Using LDA in CP2K, the minimum direct gap is calculated for one candidate after another, in order to find which of 16 crystals of space group R3m reaches 1.505 eV within 0.100 eV. Before these calculations, the structures were relaxed with PBEsol. Already known for all candidates is the mean atomic mass, listed in the table below.

```
candidate    mean atomic mass (u)
Zn5Te3S2                     77.4
YSc2InN4                     43.7
NaBiTe2                     121.8
Y2Sc2InN5                    45.3
AlGa3As3P                    61.5
AlInAsP                      61.9
GaAlSb2                      85.1
MgAlGa3CdO8                  35.8
CsGeBr3                      89.1
Cs2Tl2I3Cl3                 116.2
MgScGaO4                     29.0
Al2GaB2N5                    21.5
CuAsS2                       50.6
Al5Ga2N7                     26.6
Zn3Cd2Te4Se                 101.0
Zn5SeS4                      53.4
```

The choice is guided by earlier results for crystals of space group R3m: where the mean atomic mass is higher, the minimum direct gap mostly takes a smaller value. The first candidate is MgAlGa3CdO8, whose minimum direct gap comes out as 2.473 eV. The result lies above the target. The next choice is therefore AlInAsP, whose mean atomic mass of 61.9 u is higher. Its result is 0.706 eV. The last two results suggest, by a linear estimate, a mean atomic mass of about 50.1 u. CuAsS2 is closest among those left, at 50.6 u. It yields 0.897 eV. The value is too low. Taking YSc2InN4 next, whose mean atomic mass is 43.7 u and thus lower, gives 1.446 eV. This crystal is therefore the one sought, and the search ends.